Selecting one of the crystals that contain boron by its density

Target: a density of 2.5 g/cm³, within 0.1 g/cm³. Candidates: 13 crystals that contain boron. Each is calculated with HSE06 in VASP 6.6.1, one at a time.

The mean atomic mass of each candidate is already known. It is listed below.

| candidate | structure | mean atomic mass (u) |
|---|---|---|
| BP | zinc blende | 21 |
| ZrB2 | P6/mmm | 38 |
| GaB | P4/mmm | 40 |
| BAs | zinc blende | 43 |
| BN | P6_3/mmc | 12 |
| MgB | CsCl type | 18 |
| BN | rock salt | 12 |
| BN | zinc blende | 12 |
| BAs | CsCl type | 43 |
| Ga2BAs3 | P3m1 | 63 |
| CaB6 | Pm-3m | 15 |
| Ga3BAs4 | Amm2 | 65 |
| ZrB | rock salt | 51 |

Earlier results for crystals that contain boron show that those with a higher mean atomic mass mostly have a higher density. This guides the choice.

1. First candidate: BAs (zinc blende). Result: 5.2 g/cm³.
2. The value is above the target, so we pick a lower mean atomic mass. BN (P6_3/mmc) has 12 u and gives 2.2 g/cm³.
3. A linear estimate from the last two results gives a mean atomic mass of about 15 u. The closest remaining candidate is CaB6 (15 u), which gives 2.5 g/cm³.

This crystal is the one that was looked for.